We determine, with GFN1-xTB calculations in tblite 0.8.0, the strain along [100] under uniaxial stress that brings the uniaxial stress of W2Mo2Se3S5 (Pm) to -1.91 GPa within 0.40 GPa. Calculations are available only at -2.4, -1.2, +1.2 and +2.4 %.

The first run, at -2.4 %, gives -4.17 GPa. The value so far is too low. Since more stretching needs more tensile stress, the next setting is -1.2 %, which gives -1.99 GPa. With this result inside the tolerance, the search is complete after two runs.